Among 10 crystals of three elements, one is sought whose minimum direct gap equals 5.94 eV to within 0.10 eV. Candidates are calculated one by one with r2SCAN0 in the unnamed code. All structures had been relaxed with PBE before these calculations. The table gives the known mean atomic mass for every candidate.

| candidate | structure | mean atomic mass (u) |
|---|---|---|
| Si3SnO8 | P2/m | 27.58 |
| SnSO | P2_13 | 55.59 |
| MgCo2O4 | spinel | 29.45 |
| Sc7AlN8 | C2/m | 28.36 |
| Li2PdSe2 | Immm | 55.65 |
| AlGa5N6 | P3m1 | 38.30 |
| TiSi3O8 | P2/m | 21.68 |
| HfGe5N8 | Pm | 46.69 |
| Sc7GaN8 | C2/m | 31.03 |
| Ge5SnN8 | Pm | 42.42 |

The choice is guided by earlier results for crystals of three elements. In these, a higher mean atomic mass mostly accompanies a smaller minimum direct gap. For the first candidate, Li2PdSe2, the calculated minimum direct gap is 2.89 eV. Since the value is too low, the search moves to a lower mean atomic mass. Si3SnO8, with 27.58 u, gives 5.91 eV. The search is complete. This crystal is the one that was looked for.